### Which of the films with (110) faces has the wanted ionisation energy

Using PBE in Quantum ESPRESSO 7.5, we calculate the ionisation energy of 10 films with (110) faces one by one until one reaches 4.56 eV, within 0.07 eV. Values of the band gap for all candidates, known from earlier calculations, are given here.

| candidate | crystal structure | film | band gap (eV) |
|---|---|---|---|
| KI(110) | CsCl type | 9.2 Å | 2.97 |
| ScAl2GaN4(110) | P4mm | 10.7 Å | 1.02 |
| In2AsP(110) | I-42d | 4.3 Å | 1.67 |
| InAs(110) | zinc blende | 4.4 Å | 1.49 |
| NaCl(110) | rock salt | 12.1 Å | 4.30 |
| Ga3Sb2As(110) | – | 13 Å, As at the surface | 0.40 |
| TiSnO4(110) | I4_1md | 4.7 Å | 2.50 |
| K2IBr(110) | P4/mmm | 14.8 Å | 3.29 |
| PbSe(110) | rock salt | 11.0 Å | 0.15 |
| ZnBeSe2(110) | I-42d | 9.7 Å | 2.49 |

To choose among the candidates, we use what earlier results for films with (110) faces show: a larger band gap mostly comes with a higher ionisation energy.

The first candidate is PbSe(110), with an ionisation energy of 4.47 eV. Because this is too low, we try Ga3Sb2As(110), which has a larger band gap (0.40 eV), and obtain 4.59 eV. This crystal is the one that was looked for, so the search ends here.